I looked for an ionisation energy of 6.3 eV, within 0.1 eV, among 11 films with (110) faces. Each candidate was calculated in turn, using PBE0@PBE in GPAW. I didn't relax the structures with the method used here. They had been relaxed with PBE beforehand. From earlier calculations, the candidates have the following band gaps.

| candidate | crystal structure | film | band gap (eV) |
|---|---|---|---|
| CdTe(110) | zinc blende | 11.7 Å | 2.57 |
| HfSnO4(110) | I4_1/amd | 9.6 Å | 4.28 |
| PbTe(110) | rock salt | 11.6 Å | 1.30 |
| NaH(110) | rock salt | 8.5 Å | 4.28 |
| AlP(110) | zinc blende | 7.8 Å | 2.80 |
| LiZnP(110) | half-Heusler | 6.1 Å | 2.25 |
| SiC(110) | zinc blende | 4.7 Å, H-capped | 4.41 |
| SiGeO4(110) | C222_1 | 15.2 Å | 6.59 |
| InAlN2(110) | I-42d | 5.0 Å | 2.40 |
| AgPS3(110) | C2/m | 22.6 Å | 3.30 |
| Rb2BrCl(110) | P4/mmm | 5.8 Å | 5.78 |

Earlier results for films with (110) faces show that those with a larger band gap mostly have a higher ionisation energy. I used that to pick the next candidate.

The first run was for PbTe(110). It gave an ionisation energy of 5.2 eV. The result was below the target. So I went to a larger band gap and chose InAlN2(110) (2.40 eV). That gave 6.3 eV. That matches 6.3 eV within the tolerance. This is the one. It took two runs.